The question here is which biaxial strain in the (001) plane brings the in-plane stress of CaS (rock salt) to −1.70 GPa within 0.20 GPa. It is answered with PBE calculations in CP2K. At settings other than -1.5, -0.75, +0.75 and +1.5 %, no runs could be done.

A first run at −1.5 % results in −2.27 GPa. Up to this point the value was too low. It is known that more stretching needs more tensile stress, so the search moved to +0.75 % and obtained 0.99 GPa. With the target between the values at −1.5 % and +0.75 %, the next setting is −0.75 %, which gives −1.08 GPa. Both −1.5 % and −0.75 % miss the target of −1.70 GPa, one from above and one from below, and no setting lies between them. The closer one is −1.5 %, which gave −2.27 GPa. Drawing a straight line between the two results gives about −1.14 % for the target.